At what biaxial strain in the (0001) plane does the band gap of ZnSnO3 (R3c) come to 0.924 eV, within 0.010 eV? Calculations with LDA in the unnamed code answer this. Structural relaxation preceded the calculations and was done with PBE. Results are available solely for 0, +1, +2 and +3 %.

The first run, at 0 %, gives 0.984 eV. The next run uses +1 % and gives 0.925 eV. It lies on the only remaining side, because the first run, at an extreme setting, was too high. This is within the tolerance of the target, and the search ends.